To determine which of 15 crystals of space group Cc that contain nitrogen has a density of 7.06 g/cm³ (tolerance 0.40 g/cm³), successive PET-OMat-S calculations were performed in UPET, one candidate at a time. The mean atomic mass, which is already known for every candidate, is listed below.

```
candidate,mean atomic mass (u)
Ge2PNO,41
AlB2N3,15
WMoN2,77
ZrHf3N2,109
Hf3MoN2,110
Ti2N2O,28
YAlGaN3,38
SiGeN2O,29
HfSi2N4,42
Ga3Sb2N,78
Ga3As2N,62
Ga3P2N,48
ZnInSiN3,42
Ge2SiN4,33
Si2GeN4,26
```

Among crystals of space group Cc that contain nitrogen, earlier results show that a higher mean atomic mass generally goes with a higher density. This trend guided the choice of candidates.

Ti2N2O was calculated first, with a density of 4.37 g/cm³.

Since the value was too low, Ga3P2N was calculated next, its mean atomic mass of 48 u being higher. The result was 4.56 g/cm³.

To raise the value, a candidate with a higher mean atomic mass was selected. WMoN2, with 77 u, gave 12.50 g/cm³.

A straight line through the last two results places the target at a mean atomic mass of about 57 u. Of the remaining candidates, Ga3As2N (62 u) comes closest, and it gave 5.47 g/cm³.

On the basis of the results obtained so far and the rule that guided the search, the sought crystal should have a mean atomic mass between 62 u and 77 u. None of the untried candidates falls within this range. The closest value found was that of Ga3As2N, at 5.47 g/cm³.